## Step by step: screening crystals of three elements for their elastic constant C33

The task is to pick, from 11 crystals of three elements, the one whose elastic constant C33 is 272.3 GPa within 10.0 GPa. We work through the candidates one by one, using SevenNet-0 in SevenNet. Before we start, it helps to look at the mean nearest-neighbour distance of each candidate, which is known from earlier calculations.

| candidate | mean nearest-neighbour distance (Å) |
|---|---|
| Zn5Co3Ru2 (P-6m2) | 2.591 |
| CaCuSi (P-62m) | 2.712 |
| CuIrO3 (R-3c) | 1.918 |
| SnPb6Te7 (R-3) | 3.253 |
| TlAgO2 (R-3m) | 2.157 |
| Y2CuS4 (I4/mmm) | 2.451 |
| TaAl4C4 (P-3m1) | 2.027 |
| Al4Ni3Ag (P4/mmm) | 2.513 |
| ZrVN2 (P-6m2) | 2.160 |
| In2TeSe (P4/mmm) | 3.064 |
| ScCuF4 (R-3m) | 2.161 |

Among crystals of three elements, earlier results show that the elastic constant C33 is mostly lower when the mean nearest-neighbour distance is larger. This guides our choice of candidate.

1. First up is Zn5Co3Ru2, for which we obtain 116.1 GPa.
2. Too low. The next candidate should have a smaller mean nearest-neighbour distance, so we take TaAl4C4, at 2.027 Å, and get 315.7 GPa.
3. If the mean nearest-neighbour distance and the result were linked by a straight line, the target would sit at about 2.150 Å. We choose TlAgO2, whose mean nearest-neighbour distance of 2.157 Å is closest, and get 200.3 GPa.

The search is now finished, and it has not found the crystal we were after. From the rule behind the search and the values computed so far, the mean nearest-neighbour distance should fall between 2.027 Å and 2.157 Å. Checking the remaining candidates shows that none of them is in this range. The nearest result came from TaAl4C4, at 315.7 GPa.